At what pressure does the band gap of SnPbO3 (cubic perovskite) reach 1.617 eV, within 0.030 eV? This is determined by calculations with PBEsol in Quantum ESPRESSO. Runs can be carried out at the following settings only: 0, 3, 6 and 9 GPa.

The search begins at 0 GPa, with a result of 1.403 eV. Since the first run was made at an extreme setting and returned a value that was too low, the search can continue in one direction only. The next run used 3 GPa and gave 1.625 eV. The target is 1.617 eV, and this result falls within the tolerance. The search ends after two runs. An interpolation between the runs places the exact target of 1.617 eV at about 2.89 GPa.